Choosing the strain along [1-100] under uniaxial stress that gives NbWSe4 (P-6m2) a target volume per atom

Using the unnamed code and rVV10, we search for the strain along [1-100] under uniaxial stress at which NbWSe4 (P-6m2) reaches a volume per atom of 22.13 Å³ within 0.03 Å³. Calculations are available only at the following settings: -4.5, -3, -1.5 and 0 %.

To start, we try -3 %, which gives 21.77 Å³. Recall that stretching a crystal usually gives it more volume. The value so far being too low, the next run takes 0 %, and the result is 22.13 Å³. With this result inside the tolerance, the search ends after two runs.